Calculations with PBEsol, run in Quantum ESPRESSO, were used to find the pressure that brings the density of AuSn (NiAs type) to 12.103 g/cm³, allowing a deviation of 0.020 g/cm³. Calculations for this entry are available only at 0, 1, 2 and 4 GPa.

The opening run is made at 1 GPa and comes out at 11.776 g/cm³.

Given that pressure raises the density, a result that is too low calls for a move toward 2 GPa. The run there gives 11.893 g/cm³.

A linear estimate from the last two results puts the target near 3.8 GPa, so the next run is at 4 GPa, the closest setting available, and gives 12.115 g/cm³.

This result lies within the tolerance, and the search ends.